### Which of the crystals that contain yttrium has the wanted electronic permittivity

This search covers 10 crystals that contain yttrium. The target is an electronic permittivity of 5.3, within 0.1, and each candidate gets its own PBEsol run in VASP.

The table lists the band gap of each candidate from earlier calculations.

\begin{tabular}{lrr}
\hline
candidate & structure & band gap (eV) \\
\hline
Y2Ti2O7 & C2/m & 3.873 \\
YTaO4 & I-4m2 & 2.529 \\
YAl2GaN4 & Pm & 2.068 \\
YGaO3 & R-3c & 4.078 \\
YScO3 & R32 & 4.356 \\
YScTa2O8 & P2 & 4.133 \\
Y2AlCu3O6 & C2/m & 2.322 \\
YCl3 & P6\_3/m & 3.985 \\
LiYS2 & R-3m & 1.724 \\
LiYF4 & I4\_1/a & 7.991 \\
\hline
\end{tabular}

We use a trend from earlier results for crystals that contain yttrium: where the band gap is larger, the electronic permittivity is mostly lower.

We calculate Y2Ti2O7 first and get 4.2.

Since the result is too low, the next candidate has a smaller band gap: YAl2GaN4, at 2.068 eV, giving 5.8.

A straight line through the last two results puts the target at a band gap of about 2.632 eV. Of the remaining crystals, YTaO4 comes nearest (2.529 eV). It gives 4.5.

The linear estimate is a band gap of about 2.245 eV. The closest remaining candidate is Y2AlCu3O6, at 2.322 eV, which gives 5.4.

This is the crystal we wanted. We stop here.